Task: find the strain along [1-100] under uniaxial stress at which the minimum direct gap of WS2 (P6_3/mmc) reaches 1.846 eV, within 0.007 eV. Each run calculates the minimum direct gap with rev-vdW-DF2 in Quantum ESPRESSO. Runs are possible only at -1, 0, +1 and +2 %.

The search starts at 0 % with a result of 1.794 eV. The value is too low. With only one run the direction is unknown, so the next run probes −1 % and gives 1.849 eV.

The tolerance is met, which completes the search after two runs. By interpolation, the setting for exactly 1.846 eV is about −0.95 %.